The task is set for TaNbO5 (P2/m). At which biaxial strain in the (001) plane does its in-plane stress come to −1.66 GPa, within 0.10 GPa? Calculations with PBEsol in VASP 6.6.1 are used to answer this. Only the settings -2.4, -1.2, +1.2 and +2.4 % are available for runs.

At +1.2 %, a first value of 0.64 GPa is obtained.

−2.4 % is chosen next. The reason is that the current value is too high and more stretching needs more tensile stress. The run at −2.4 % gives −1.60 GPa.

This lies within the tolerance of the target. The search is finished after two runs.